Target: a mean nearest-neighbour distance of 2.4085 Å for Ni2Pt2SiGe3 (Pm), with a tolerance of 0.0010 Å. We vary the biaxial strain in the (010) plane and calculate each case with r2SCAN in the unnamed code. The settings we can actually compute are -1.5, 0, +1.5 and +3 %, and no others.

The first calculation is at 0 %, and it gives 2.3949 Å.

We are too low at the moment. We know that stretching a crystal usually moves its atoms apart. That points to +1.5 %, which gives 2.4018 Å.

The linear estimate from the last two runs is about +3.0 %. The nearest setting we can use is +3 %: 2.4080 Å.

The result matches 2.4085 Å within the tolerance, which ends the search after three runs.